At what pressure does the density of Hg2BiBr (R-3m) come to 10.6 g/cm³, within 0.1 g/cm³? The runs below, done with PBE in VASP, answer this. Keep in mind that we can run it at 0, 2, 4 and 6 GPa, and at no other setting.

Starting at 4 GPa, the result was 10.2 g/cm³. Up to now the value is too low. It is known that pressure raises the density. Following that, the search moves on to 6 GPa, where the result is 10.6 g/cm³. This result is close enough to 10.6 g/cm³, so no further runs are needed. The search took two runs in total.